The strain along [0001] under uniaxial stress that gives AlBN2 (R3m) a chosen volume per atom

The search varies the strain along [0001] under uniaxial stress until the volume per atom of AlBN2 (R3m) matches 7.923 Å³ within 0.004 Å³, using LDA in CP2K 2026.2. Runs are possible at -0.5, 0, +0.5 and +1 % only.

Starting at 0 %, the calculation gives 7.953 Å³.

The value so far is too high. Since stretching a crystal usually gives it more volume, the search moves to -0.5 %, which gives 7.925 Å³.

This lies within the tolerance, so the search stops here.